**Locating a target estimated Vickers hardness for Ga3In2As5 (C2) by varying the share of As replaced by N**

We seek the share of As replaced by N at which Ga3In2As5 (C2) attains an estimated Vickers hardness of 10.49 GPa, within 0.40 GPa, using PET-MAD-S 1.6 calculations in UPET. Calculations are, however, available only at 0, 40, 60, 80 and 100 %, so the answer must be drawn from these settings alone.

The first run, at 100 %, gives 12.51 GPa. At the extreme setting tried first, the value came out too high. This leaves only the settings on one side of it, and of these 60 % is the next to be tried, yielding 8.36 GPa. On a linear estimate, the target should be met at approximately 81 %. The closest setting on offer is 80 %, and there the result is 10.37 GPa. The search ends at 80 %, which gives 10.37 GPa and thus meets the target of 10.49 GPa. It required three runs.